The aim is to identify which of 8 crystals with the half-Heusler structure has a Fermi velocity of 6.4 ×10⁵ m/s, within 0.3 ×10⁵ m/s. The Fermi velocity is calculated for one candidate at a time, using PBE in VASP 6.6.1. All calculations were performed on structures that had been relaxed beforehand with PBEsol.

The table below gives the known mean atomic mass of every candidate.

\begin{tabular}{lr}
\hline
candidate & mean atomic mass (u) \\
\hline
TaNiSi & 89.2 \\
VNiP & 46.9 \\
NiPtSi & 94.0 \\
MnNiSb & 78.5 \\
ZnNiSb & 81.9 \\
MnPtAs & 108.3 \\
VNiSi & 45.9 \\
CrNiSb & 77.5 \\
\hline
\end{tabular}

The selection of candidates is guided by earlier results for crystals with the half-Heusler structure, in which a higher mean atomic mass mostly goes with a higher Fermi velocity.

For CrNiSb, the first crystal considered, the calculation gives 3.5 ×10⁵ m/s.

Being below the target, this result points to a crystal with a higher mean atomic mass. NiPtSi, whose mean atomic mass is 94.0 u, gives 5.6 ×10⁵ m/s.

Since the result falls short of the target, the next candidate should have a higher mean atomic mass. MnPtAs, at 108.3 u, is selected and yields 6.4 ×10⁵ m/s.

This is the crystal that was sought, and the search concludes here.